I looked among 15 crystals that contain sulfur for an effective hole mass of 0.447 mₑ, within 0.030 mₑ. The effective hole mass was calculated for one candidate after another, with r2SCAN+D3(BJ) in the unnamed code.

Values of the band gap from earlier calculations are available for all candidates. They are listed here.

```
candidate,structure,band gap (eV)
Hf3Se2S4,C2/m,1.072
GaIn3S4,Pm,1.311
GaIn3Se3S,Pm,0.970
ZrHf2Se2S4,Cm,1.021
Al8Se5S3,P3m1,1.526
Zr4Se3S5,P1,0.834
ZrSn2SeS5,P3m1,1.003
Al2CuAgS4,I-42m,1.895
Bi4Te4SeS,P2/m,0.580
ZnAg2SiS4,Pmn2_1,1.912
Cd5Te2Se2S,R3m,0.456
H16C11S2,P-1,1.831
GaPSe2S2,C2,2.035
In2SeS,P6_3mc,1.057
In2Cu2SeS3,C2,0.335
```

I relied on a trend seen in earlier results for crystals that contain sulfur: where the band gap is larger, the effective hole mass is mostly larger as well. The first candidate is ZrSn2SeS5, and its effective hole mass comes out as 0.609 mₑ. That is too high, so I turned next to a crystal with a smaller band gap: Zr4Se3S5, whose band gap is 0.834 eV. It gives 0.439 mₑ. This crystal meets the target of 0.447 mₑ, and I ended the search here.